### Lattice parameter a of PtSe2 (CdI2 type) as a function of share of Se replaced by Te

At which share of Se replaced by Te does PtSe2 (CdI2 type) have a lattice parameter a of 3.77 Å, within 0.02 Å? To be answered by r2SCAN+D3(BJ) calculations in the unnamed plane-wave code. Runs are available only at 0, 16.7, 66.7, 83.3 and 100 %.

First run at 0 % gives 3.73 Å. Result of the first run is below the target. That run already sat at the limit of the range, so the search can only move one way. 16.7 % gives 3.78 Å. This is within the tolerance around the target of 3.77 Å, so the search ends here after two runs.